We ask which of 13 crystals that contain gallium has a band gap of 4.61 eV, within 0.20 eV, and calculate the band gap one candidate at a time with LDA in Quantum ESPRESSO 7.5. The following table lists the mean atomic mass, known beforehand for every candidate.

```
candidate,structure,mean atomic mass (u)
HfGaPd2,Heusler,115.26
Ga4P3N,Amm2,48.23
AlGaSbAs,P3m1,73.35
Sc2GaPO7,Cm,27.51
Al3GaO6,R3,24.67
GaSi,NiAs type,48.90
AlGa2In3N6,P31m,49.58
GaAuO2,P6_3/mmc,74.67
Al2GaInO6,P-3m1,33.45
AlGa4P5,R3m,46.07
GaIn2AsP2,P-3m1,72.71
GaSb2As3,I-4m2,89.67
AlGaInN3,P2_1,42.26
```

The search draws on earlier results for crystals that contain gallium, in which the band gap is mostly smaller where the mean atomic mass is higher.

Our first calculation, on AlGaInN3, returns 1.83 eV. Too low. The next candidate, Al3GaO6, has a lower mean atomic mass (24.67 u) and yields 5.07 eV. A linear estimate from the last two results suggests a mean atomic mass of about 27.17 u. Among those left, Sc2GaPO7 is closest with 27.51 u. Its result is 4.57 eV. It is the crystal the search is after, so no further candidate is checked.